For MgCdSn2O6 (R3), the minimum direct gap is to be brought to 3.55 eV, within 0.02 eV, by varying the pressure. Calculations with HSE06@PBE in GPAW 26.7.0 supply the values. All structures had been relaxed with PBEsol before these calculations. Runs can be performed at 0, 2.5, 5 and 10 GPa and at no other settings.

Starting at 0 GPa, the calculation returns 3.43 eV. A value too low at the extreme setting leaves settings on one side only. Of these, 5 GPa comes next. Its result is 3.61 eV.

A linear estimate from the last two results puts the target near 3.3 GPa. The closest setting available, 2.5 GPa, gives 3.52 eV. The search ends without a match. Settings 2.5 GPa and 5 GPa are neighbours, and their results bracket the target of 3.55 eV. Neither is within the tolerance. The nearest result is 3.52 eV, from 2.5 GPa. Linear interpolation places the target at about 3.3 GPa.

Below, the same runs appear in tabular form, earliest first.

```json
[
  {"pressure (GPa)": 0, "minimum direct gap (eV)": 3.43},
  {"pressure (GPa)": 5, "minimum direct gap (eV)": 3.61},
  {"pressure (GPa)": 2.5, "minimum direct gap (eV)": 3.52}
]
```